# Biaxial strain in its plane as a means of setting the mean nearest-neighbour distance of ZrSnTeSe3 (single layer)

At which biaxial strain in its plane does the mean nearest-neighbour distance of ZrSnTeSe3 (single layer) come to 2.7097 Å, within 0.0020 Å? This question is addressed by PET-OMAD-S calculations performed with UPET. Runs are available exclusively at -1.5, 0, +1.5 and +3 %, and no intermediate settings were examined.

The first calculation, at 0 %, gives 2.6942 Å. The result to date is too low. It is established that stretching a crystal usually moves its atoms apart, so the search continues with +3 %, for which a value of 2.7156 Å is obtained. A linear estimate from the two latest runs gives approximately +2.2 %. Running at the nearest available setting, +1.5 %, yields 2.7049 Å. The search terminates without success. The settings +1.5 % and +3 %, which are neighbours in the available range, bracket 2.7097 Å without either meeting the tolerance. Of these, +1.5 % comes closest, with 2.7049 Å, and linear interpolation suggests approximately +2.2 %.